Here the question is which of 9 crystals that contain hafnium reaches a Debye temperature of 420.9 K, within 10.0 K. We answer it by calculating one candidate after another with SevenNet-l3i5 in SevenNet.

Earlier calculations give the volume per atom of each candidate, as the table below lists.

\begin{tabular}{lr}
\hline
candidate & volume per atom (Å³) \\
\hline
ZrHfPb2O6 (R3m) & 14.96 \\
HfSi3Se8 (C2/m) & 22.70 \\
HfMo2C3 (P-3m1) & 11.08 \\
Zr2HfCN2 (I4/mmm) & 12.44 \\
Hf5MnAs4 (C2/m) & 18.34 \\
HfMoN2 (C2/m) & 11.16 \\
Mg2HfGeO6 (R3) & 10.86 \\
Zr2HfPb3O9 (P3m1) & 15.08 \\
HfVSiC (R3m) & 13.47 \\
\hline
\end{tabular}

The choice follows a trend from earlier results for crystals that contain hafnium: those with a larger volume per atom mostly have a lower Debye temperature.

First in line is ZrHfPb2O6, with a calculated Debye temperature of 332.8 K. That is too low, so the next candidate has a smaller volume per atom: Zr2HfCN2, at 12.44 Å³. It gives 562.1 K. A linear estimate calls for a volume per atom of about 13.99 Å³. The nearest candidate still untried is HfVSiC, at 13.47 Å³, and its result is 419.8 K. This matches the target of 420.9 K, and the search stops after three runs.